Finding the share of Se replaced by S that gives LiIn2BiSe2 (I-4m2) a chosen mean nearest-neighbour distance

For LiIn2BiSe2 (I-4m2), the question is at which share of Se replaced by S the mean nearest-neighbour distance reaches 2.578 Å, within 0.002 Å. Calculations with PET-OMAD-S in UPET 0.3.1 answer it one run at a time. Only the following settings can be computed: 0, 25, 50, 75 and 100 %.

The first run, at 75 %, gives 2.541 Å.
This falls short of the target. One result alone cannot tell us the direction to go, so we try 25 % next and get 2.579 Å.
This result is within the tolerance, which brings the search to an end.
The runs also allow an interpolated estimate: exactly 2.578 Å at about 26.3 %.